## Controlling the transverse strain of NbReSe2S2 (P-6m2) through the strain along [1-100] under uniaxial stress

To locate the strain along [1-100] under uniaxial stress giving a transverse strain of -0.3 % (within 0.1 %) for NbReSe2S2 (P-6m2), a series of rev-vdW-DF2 calculations was run in VASP. The grid of settings comprised -2, -1, +1 and +2 % only.

The first run, at +2 %, gave -0.6 %. The result was too low. It is known that a crystal that is stretched in one direction usually shrinks across it. The search therefore moved to +1 %, and this run gave -0.3 %. This agreed with the target of -0.3 % within the tolerance, and no more runs were needed after two runs.